Which of 10 crystals of space group P2_1/c has a minimum direct gap of 1.083 eV, within 0.100 eV? We calculate the minimum direct gap one candidate at a time with PBEsol in SIESTA 5.4.2. The calculations start from structures already relaxed with PBE.

We start from the known mean atomic mass of all candidates:

| candidate | mean atomic mass (u) |
|---|---|
| HfSe2 | 112 |
| K2SnBr6 | 75 |
| YTaO4 | 56 |
| ZrO2 | 41 |
| HfO2 | 70 |
| Sr2ZnWO6 | 52 |
| LaTaO4 | 64 |
| TaNO | 70 |
| HfS2 | 81 |
| TiO2 | 27 |

Among crystals of space group P2_1/c, a higher mean atomic mass mostly goes with a smaller minimum direct gap, according to earlier results. This guides our choice of candidates.

The search begins with YTaO4 and obtains 3.751 eV. The value lies above the target, so the next candidate has a higher mean atomic mass: HfSe2 at 112 u, giving 0.876 eV. That is too low, so we take a crystal with a lower mean atomic mass: HfS2, with 81 u. It gives 1.046 eV. That matches the target 1.083 eV within the tolerance, and the search stops at this crystal after three runs.